Here the question is at which strain along [001] under uniaxial stress the uniaxial stress of Ru5Si3 (Pbam) comes to 3.7 GPa (within 0.8 GPa). Calculations with LDA in VASP provide the answer. Runs are available at -2.4, -1.2, +1.2 and +2.4 % and at no other settings.

The first run, at −2.4 %, gives −8.1 GPa.
The value so far is too low. Since more stretching needs more tensile stress, the next run moved to −1.2 %, which gave −4.0 GPa.
The linear estimate based on the last two runs is about +1.1 %. Running at +1.2 %, the nearest setting on offer, gives 3.9 GPa.
This is within the tolerance of the target value, so the search ends here after three runs.

The runs are gathered below, in the same order in which they were performed.

\begin{tabular}{lr}
\hline
strain (\%) & uniaxial stress (GPa) \\
\hline
-2.4 & -8.1 \\
-1.2 & -4.0 \\
1.2 & 3.9 \\
\hline
\end{tabular}